Suppose we need ZnGaTlO4 (R3m) with a band gap of 0.569 eV, within 0.004 eV. Which pressure achieves this? Calculations with PBE in FLEUR MaX-R8.1 will tell. Structural relaxation was not part of these runs: it had been done before with PBEsol. Calculations are available only at the following settings: 0, 1.5, 3 and 4.5 GPa.

Starting at 0 GPa, the calculation yields 0.486 eV. Our first choice was an extreme setting, and it produced a value that is too low. Only one side of the range is left to search. Running 1.5 GPa gives 0.514 eV.

Fitting a straight line to the last two results puts the target at roughly 4.4 GPa. Running at 4.5 GPa, the nearest setting, gives 0.568 eV. With this result inside the tolerance, the search ends after three runs.